The task: find the pressure at which TaVCo6 (P-6m2) has a lattice parameter a of 4.9676 Å, to within 0.0030 Å. We compute with r2SCAN in VASP 6.6.1. Runs are possible at 0, 4, 8 and 12 GPa, and at no other setting.

A first run at 4 GPa returns 5.0138 Å.
The current result is too high. We use the fact that pressure usually shortens the lattice parameters and choose 12 GPa as the next setting. This run gives 4.9691 Å.
We accept this result, since it falls within the tolerance around the target 4.9676 Å. The search ends after two runs.